Locating a chosen minimum direct gap among crystals of four elements

Calculations with PBEsol, carried out in Quantum ESPRESSO 7.5 for one candidate after another, are used to find which of 10 crystals of four elements has a minimum direct gap of 0.416 eV within 0.100 eV.

For every candidate the formation energy is already known from earlier calculations. The table below collects these values.

| candidate | formation energy (eV/atom) |
|---|---|
| Y2Sc2GaN5 (Cm) | −1.516 |
| Ga4InAs3P2 (R3m) | −0.302 |
| ZnCd3Te3Se (R3m) | −0.402 |
| LaScAl2O6 (I-42m) | −3.294 |
| NaV2HO6 (R3) | −1.999 |
| Ba10As5Br4Cl (R-3m) | −1.682 |
| Ba2CaTi3O9 (Cmm2) | −3.218 |
| BaSrCu4O4 (I-4m2) | −1.377 |
| AlGaAg2S4 (I-4) | −0.646 |
| SrC2S2N2 (C2/c) | −0.464 |

Previous results for crystals of four elements indicate that a higher formation energy mostly comes with a smaller minimum direct gap. Candidates are chosen with this in mind.

A first calculation, for BaSrCu4O4, yields a minimum direct gap of 1.569 eV.

Being too high, the value points to a higher formation energy. Accordingly, ZnCd3Te3Se (−0.402 eV/atom) is calculated next, giving 0.352 eV.

Here the target of 0.416 eV is met, and the crystal in question has been found after two runs.